Which of the films that contain vanadium has the wanted surface energy?

Exercise: which of 9 films that contain vanadium has a surface energy of 1.35 J/m², within 0.07 J/m²? The surface energy is calculated with PBEsol in Quantum ESPRESSO, one candidate at a time. We already know the mean nearest-neighbour distance of every candidate from earlier calculations. The values are as follows.

| candidate | crystal structure | film | mean nearest-neighbour distance (Å) |
|---|---|---|---|
| VPd3(100) | I4/mmm | 5.7 Å | 2.64 |
| NbVCO(11-20) | R3m | 9.1 Å | 2.01 |
| TiVSi4(110) | F222 | 8.1 Å | 2.45 |
| TaVO5(010) | P2_1/m | 3.7 Å | 1.76 |
| YVO4(001) | I4_1/a | 11.1 Å | 1.81 |
| VWMoSi6(100) | Fmm2 | 6.7 Å | 2.52 |
| Ti5VN6(100) | C2/m | 18.8 Å | 2.05 |
| ScVSi2(010) | Pmc2_1 | 10.1 Å | 2.47 |
| Na3VO4(100) | I-42m | 12.5 Å | 1.91 |

What do earlier results tell us? For films that contain vanadium, the surface energy is mostly higher when the mean nearest-neighbour distance is larger. We pick candidates with this in mind.

Start with VWMoSi6(100). Its surface energy is 2.43 J/m².

Too high. We move to a smaller mean nearest-neighbour distance and choose Ti5VN6(100) (2.05 Å). This gives 1.31 J/m².

The search ends here, since this crystal is the one we looked for.